## Selecting from crystals of two elements by their maximum zone-centre phonon frequencies without LO shift

This section searches 15 crystals of two elements for one with a maximum zone-centre phonon frequency without LO shift of 255.28 cm⁻¹, to within 20.00 cm⁻¹. Candidates are calculated one at a time with PBEsol in GPAW.

The following table collects the mean nearest-neighbour distance of every candidate, taken from earlier calculations.

```
candidate	mean nearest-neighbour distance (Å)
Ga3W (I4/mmm)	2.686
Ge3C (P6_3mc)	2.130
Ta3Sb (Pm-3n)	2.698
Bi3Sb (R3m)	3.038
Hf2Ag (I4/mmm)	2.972
Pd3Sn (Cu3Au type)	2.811
SrSe (rock salt)	3.104
ScIr3 (Cu3Au type)	2.754
LaB6 (Pm-3m)	1.846
CdAg2 (I4/mmm)	2.836
MgRu2 (cubic Laves)	2.693
LuPd3 (Cu3Au type)	2.844
BaAu2 (P6/mmm)	3.009
Pt2P (antifluorite)	2.470
CuCl (zinc blende)	2.300
```

The choice was guided by a trend seen in earlier results for crystals of two elements, namely that a larger mean nearest-neighbour distance mostly comes with a lower maximum zone-centre phonon frequency without LO shift.

For SrSe, the first candidate, the maximum zone-centre phonon frequency without LO shift is 136.76 cm⁻¹. This is too low, so a crystal with a smaller mean nearest-neighbour distance is tried next: Hf2Ag, whose mean nearest-neighbour distance is 2.972 Å. It gives 163.61 cm⁻¹. A linear estimate from the two most recent results places the target near a mean nearest-neighbour distance of 2.521 Å. Among the crystals left, Pt2P, with 2.470 Å, is closest and yields 248.24 cm⁻¹. With this result the search is complete: this crystal is the one that was looked for, and it took three runs to find it.